TiB2 (P6/mmm): finding the share of Ti replaced by Hf that gives a target mean nearest-neighbour distance

The aim was a mean nearest-neighbour distance of 2.007 Å for TiB2 (P6/mmm), within 0.004 Å, by varying the share of Ti replaced by Hf. Calculations used PBEsol in VASP 6.6.1. Only 0, 25, 50, 75 and 100 % are available as settings for the runs.

The run at 25 % gives 1.955 Å. The value falls short of the target. A second run at 75 % gives 2.007 Å. With 2.007 Å at 75 %, the target is met after two runs.